## Finding the strain along [11-20] under uniaxial stress that gives CdCN2 (R-3m) the wanted volume per atom

For CdCN2 (R-3m), we search for the strain along [11-20] under uniaxial stress that gives a volume per atom of 12.946 Å³, within 0.008 Å³. Each run uses r2SCAN+rVV10 in the unnamed plane-wave code. The workflow accepts only -1.5, -0.75, 0, +0.75 and +1.5 % as settings, so the answer has to come from this list.

Our first run uses 0 % and returns 13.033 Å³.
With the value too high, we turn to -0.75 %, because stretching a crystal usually gives it more volume. This run gives 12.991 Å³.
The linear estimate from the last two runs points to about -1.55 %, so we run the nearest setting, -1.5 %, and get 12.948 Å³.
The result falls within the tolerance, and we stop after three runs.